## The mean nearest-neighbour distance of crystals of space group R3m: locating a crystal with a wanted value

The question is which of 12 crystals of space group R3m has a mean nearest-neighbour distance of 1.9360 Å, within 0.0300 Å. It is answered by calculating the mean nearest-neighbour distance of the candidates one by one, with PBEsol in VASP. Each candidate has a known mean atomic mass, and these values are listed in the following table.

| candidate | mean atomic mass (u) |
|---|---|
| CuSbSeO | 70.1 |
| TaCu3Se3S | 80.1 |
| Mg2Zn3TeS4 | 50.1 |
| Mg4CdTe5 | 84.8 |
| In7Sb4P3 | 98.8 |
| TiCrCo2Sb2 | 76.9 |
| LaYB6C6 | 26.1 |
| TaNbCN | 75.0 |
| CuRuTeSe | 92.8 |
| ZnBeTeS | 58.5 |
| CdTe | 120.0 |
| LaZnFeO4 | 46.3 |

Among crystals of space group R3m, a higher mean atomic mass has mostly been found together with a larger mean nearest-neighbour distance in earlier results. The search is guided by this rule.

The calculation is first made for CuRuTeSe, giving 2.5492 Å. This result is too high, so a crystal with a lower mean atomic mass is chosen next: Mg2Zn3TeS4, whose mean atomic mass is 50.1 u. It gives 2.3851 Å. The result lies above the target. For this reason LaYB6C6 is taken next, as its mean atomic mass is lower (26.1 u). A value of 1.6655 Å is obtained. A linear estimate from the last two results gives a mean atomic mass of about 35.1 u for the target. Among those left, LaZnFeO4 is nearest with 46.3 u. It gives 1.9531 Å. This crystal is therefore the one that was looked for, and the search is complete.